We want the biaxial strain in the (11-20) plane at which GeSn4C3 (P3m1) has a density of 6.28 g/cm³, with a tolerance of 0.01 g/cm³. Each run is a PW91 calculation in VASP. Only the following settings can be used in a run: -1.5, -0.75, 0, +0.75 and +1.5 %.

We start at 0 %. The result is 6.23 g/cm³.

At this point the result is too low. It is known that stretching a crystal usually lowers its density. Applying this, the next setting is −0.75 %, and the run gives 6.28 g/cm³.

This result is within the tolerance, and the search ends after two runs.